The question addressed is which share of P replaced by As gives AlP (zinc blende) a maximum zone-centre vibration frequency of 382.32 cm⁻¹ to within 3.00 cm⁻¹. The answer comes from a series of PBEsol calculations in Quantum ESPRESSO. No runs can be made between the listed settings, which are 0, 25, 50, 75 and 100 %.

The first run, at 0 %, gives 435.05 cm⁻¹. With the starting setting at the edge of what is available and its result above the target, the search can only proceed in one direction. It moves to 25 %, where the calculation returns 423.94 cm⁻¹. The value approached the target but did not reach it, so the next run is made further along, at 75 %, giving 395.74 cm⁻¹. A linear estimate based on the last two runs gives about 99 %, and the run at the nearest available setting, 100 %, results in 383.19 cm⁻¹. This meets the target within the allowed tolerance, and the search ends with four runs in total.